Which of 14 crystals of space group P3m1 has a minimum direct gap of 0.666 eV, within 0.080 eV? We calculated the minimum direct gap for one candidate at a time with G0W0@PBE in ABINIT 10.8.3. Relaxation of the structures had been done with PBEsol ahead of these runs.

The mean atomic mass is already known for each candidate:

<table>
<tr><th>candidate</th><th>mean atomic mass (u)</th></tr>
<tr><td>Ga3As2P</td><td>65.00</td></tr>
<tr><td>HgPbSe2</td><td>141.43</td></tr>
<tr><td>GaBP2</td><td>35.62</td></tr>
<tr><td>In2AsP</td><td>83.88</td></tr>
<tr><td>Ga2AsP</td><td>61.34</td></tr>
<tr><td>Pb2SbI</td><td>165.76</td></tr>
<tr><td>MgZnCdO3</td><td>41.68</td></tr>
<tr><td>ZnCd2S3</td><td>64.40</td></tr>
<tr><td>Al2GaSbP2</td><td>51.23</td></tr>
<tr><td>MgGeN2</td><td>31.24</td></tr>
<tr><td>Al2AsP</td><td>39.96</td></tr>
<tr><td>YAlO3</td><td>32.78</td></tr>
<tr><td>ZnCdTeSe</td><td>96.09</td></tr>
<tr><td>AlBP2</td><td>24.93</td></tr>
</table>

Among earlier results for crystals of space group P3m1, those with a higher mean atomic mass mostly have a smaller minimum direct gap, which guides the choice here.

The first candidate is Ga3As2P, with a minimum direct gap of 1.334 eV.

Above the target, hence a higher mean atomic mass: ZnCdTeSe, with 96.09 u, gives 1.450 eV.

For ZnCdTeSe the value went the wrong way despite the rule of thumb, which shows that the mean atomic mass does not decide everything. We carried on. Being above the target, the result points to a crystal with a higher mean atomic mass. For HgPbSe2, with 141.43 u, the calculation gives 0.932 eV.

A linear estimate from the last two points suggests a mean atomic mass near 164.71 u. The closest remaining candidate is Pb2SbI, at 165.76 u, giving 0.720 eV.

So this is the one, and the search is complete after four runs.